Searching crystals that contain gallium for a target minimum direct gap

Our task is to find, among 11 crystals that contain gallium, a crystal with a minimum direct gap of 3.74 eV, within 0.10 eV. Each candidate is calculated in turn with r2SCAN, using VASP.

The following table summarises the volume per atom for all candidates, as obtained in earlier calculations.

\begin{tabular}{lrr}
\hline
candidate & structure & volume per atom (Å³) \\
\hline
AlGa2N3 & P6\_3mc & 11.089 \\
AlGa3Sb4 & Amm2 & 29.009 \\
YGaO3 & C2/m & 12.502 \\
Ga4AsP3 & I-42m & 20.811 \\
GaAl3As4 & P-43m & 22.841 \\
Ga3InAs2P2 & Cm & 22.779 \\
Ga2S3 & C2/m & 19.475 \\
Ga4CdAs4S & R3m & 23.221 \\
Ga6SbAsP4 & C222 & 21.927 \\
Y2GaIn3N6 & Cm & 15.672 \\
AlGaB2N4 & Amm2 & 8.249 \\
\hline
\end{tabular}

Among crystals that contain gallium, a larger volume per atom has mostly gone together with a smaller minimum direct gap in earlier results. We use this trend to decide which candidate to try next.

Beginning with Ga3InAs2P2, we find a minimum direct gap of 1.15 eV.

As the last result is too low, we pick AlGaB2N4, whose volume per atom of 8.249 Å³ is smaller, and find 3.71 eV.

With this result inside the tolerance, we have found the crystal we were looking for.